The task here is to find the strain along [110] under uniaxial stress at which the mean nearest-neighbour distance of LaMn2Si2 (I4/mmm) comes to 2.5374 Å, within 0.0006 Å. We answer it by calculation with PBE in VASP. For this question the available settings are 0, +1.5, +3 and +4.5 %, and the answer must be drawn from among them.

At +1.5 %, the starting point, the result is 2.5418 Å. The value so far is too high. Since stretching a crystal usually moves its atoms apart, the next setting lies on the side that corrects this, and it is 0 %. It gives 2.5373 Å. With this result inside the tolerance, the search is complete. It took two runs. Between the runs, interpolation puts the point where the value is exactly 2.5374 Å at about +0.03 %.